We seek the biaxial strain in the (001) plane at which the in-plane stress of NbW3C2N2 (Pmm2) comes to 8.6 GPa, within 2.0 GPa. Each run is a calculation with PET-OMat-S in UPET. Runs are possible at -2, -1, +1 and +2 % and at no other setting.

At +2 %, the calculation yields 15.0 GPa.

At this stage the value is too high. Because more stretching needs more tensile stress, the search moves to +1 %. The result is 7.8 GPa.

This value is close enough to the target of 8.6 GPa. No further run is needed.

An interpolation between the runs places the exact value of 8.6 GPa near +1.11 %.